**Which share of Pt replaced by Pd gives TiPtGe (half-Heusler) the required density**

We search for the share of Pt replaced by Pd that brings the density of TiPtGe (half-Heusler) to 8.42 g/cm³ within 0.10 g/cm³, using BEEF-vdW in VASP. The setup permits calculations at 0, 25, 50, 75 and 100 % and at no other settings.

A first calculation at 75 % returns 7.69 g/cm³.

That lies below the target. One run cannot show which way to move, so the next run goes to 50 % and gives 8.36 g/cm³.

This lies within the tolerance around the target of 8.42 g/cm³, so the search stops after two runs.